Matching a wanted longitudinal speed of sound across crystals that contain aluminium

Which of 14 crystals that contain aluminium has a longitudinal speed of sound of 5.5 km/s, within 0.1 km/s? We calculate the longitudinal speed of sound for one candidate at a time, with MACE-MPA-0 in MACE. Each candidate comes with a known mean atomic mass, listed below.

```
candidate       structure  mean atomic mass (u)
Al3CuRu              I4mm                 49.11
AlInO3                R3c                 37.96
Al2GaIn3As6         P-4m2                 76.47
YSc2Al2N5             R3m                 30.28
Al2GaIn3Sb3As3         Pm                 88.18
AlGa7Pt4            P-43m                107.95
Sc3Al3Ga5BN12        P31m                 30.97
TaAl4W               Imma                 78.79
AlCoBi2O6          P4/mmm                 59.99
Al5SbAs4            I-4m2                 55.64
Cr2AlGe          P6_3/mmc                 50.90
Al5InWO12              P1                 32.92
Y2Sc2AlInN6          P2/m                 41.13
Al3GaIn2P6           P31m                 47.18
```

Earlier data on crystals that contain aluminium show a trend. Those with a higher mean atomic mass mostly have a lower longitudinal speed of sound. We let this trend guide the search. The first candidate is AlGa7Pt4. Its longitudinal speed of sound comes out as 3.4 km/s. We need a higher value, so we move to a lower mean atomic mass. Al2GaIn3As6 has 76.47 u and gives 4.4 km/s. A straight line through the two latest results points to a mean atomic mass near 41.84 u. The remaining candidate closest to this is Y2Sc2AlInN6 (41.13 u). The calculation yields 7.7 km/s. We draw a straight line through the last two points. It predicts the target near a mean atomic mass of 64.69 u. The closest remaining candidate is AlCoBi2O6 (59.99 u). Its result is 5.3 km/s. A straight line through the last two results puts the target at a mean atomic mass of about 58.42 u. Al5SbAs4 comes nearest among those left, with 55.64 u. It gives 5.6 km/s. So this crystal is the one we want. The search ends.